# Zn2SeS (P3m1): matching a target minimum direct gap by adjusting the pressure

Using GPAW with PBE, we search for the pressure at which Zn2SeS (P3m1) has a minimum direct gap of 1.647 eV, to within 0.005 eV. We took structures that had already been relaxed with PBEsol. Runs can be done at 0, 0.5, 1, 1.5 and 2 GPa, but not at any setting in between or beyond.

The search begins at 0 GPa, with a result of 1.586 eV. Starting at one end of the range gave a value below what we want. From here the search can only go one way, so we try 0.5 GPa. The result is 1.611 eV. From a straight line through the two latest results, the target should be reached at about 1.22 GPa. Running at 1 GPa, the nearest option, gives 1.637 eV.

The direction was right, but the step fell short. Continuing to 2 GPa gives 1.686 eV. The runs at 1 GPa and 2 GPa fall on either side of the target. A run at 1.5 GPa, in between, gives 1.662 eV. The search ends without a match. The neighbouring settings 1 GPa and 1.5 GPa give results on either side of 1.647 eV, and neither falls within the tolerance. Closest is 1 GPa, at 1.637 eV. Drawing a straight line between them puts the target at roughly 1.20 GPa.

The following table gathers the runs above, listed in the sequence in which they were performed.

| pressure (GPa) | minimum direct gap (eV) |
|---|---|
| 0 | 1.586 |
| 0.5 | 1.611 |
| 1 | 1.637 |
| 2 | 1.686 |
| 1.5 | 1.662 |